## Tuning the static permittivity of LiAlO2 (R-3m) by biaxial strain in the (0001) plane

The aim is the biaxial strain in the (0001) plane at which LiAlO2 (R-3m) has a static permittivity of 12.37, within 0.06. Runs with PBEsol in Quantum ESPRESSO 7.5 are used to find it. The available settings are limited to -1, -0.5, 0, +0.5 and +1 %.

The search starts at 0 %, which gives 11.65. This is too low, and one run does not show which way to go. A second run at +0.5 % gives 11.98.

A straight line through the last two runs reaches the target at about +1.09 %. The nearest available setting, +1 %, gives 12.33. The target of 12.37 is met within the tolerance, and the search is complete.